LDA calculations in GPAW locate the biaxial strain in the (111) plane that gives LuNiSb (half-Heusler) a volume per atom of 19.85 Å³, within 0.05 Å³. We can run calculations only at 0, +1.2, +2.4 and +3.6 %.

The first run, at 0 %, gives 18.95 Å³.

The current result is too low, and stretching a crystal usually gives it more volume. The search therefore tries +2.4 % next and obtains 19.54 Å³.

The straight line through the two latest runs hits the target at about +3.7 %. We take +3.6 %, the nearest setting, and obtain 19.85 Å³.

That result meets the tolerance, and the search ends after three runs.